This memo tracks a search: for AlCuAs2P2 (C2), what biaxial strain in the (001) plane brings the mean nearest-neighbour distance to 2.3224 Å within 0.0006 Å? Each run uses PBEsol in GPAW. For this study, runs are limited to -1.5, -1, -0.5 and 0 %, with nothing in between.

The first run, at 0 %, gives 2.3299 Å.

So far the result is too high. We know that stretching a crystal usually moves its atoms apart, so that points to -1 % as the next setting. It gives 2.3223 Å.

The search ends here, since this is within the tolerance. Total: two runs.

Exactly 2.3224 Å would fall at about -0.987 %, going by interpolation between the runs.